The density of Mn3Ir (P6_3/mmc) is to be brought to 12.73 g/cm³, within 0.01 g/cm³, by adjusting the strain along [1-100] under uniaxial stress. Each run is a PBE calculation in the unnamed code. Calculations are available at the following settings only: -2.25, -1.5, -0.75 and 0 %.

A first run at 0 % gives 12.69 g/cm³. The last value was too low, and stretching a crystal usually lowers its density. Accordingly, -1.5 % is tried next and yields 12.78 g/cm³. A linear estimate from the last two results places the target near -0.67 %. The closest setting that can be used is -0.75 %, which yields 12.73 g/cm³. This falls within the tolerance of the target, so the search ends.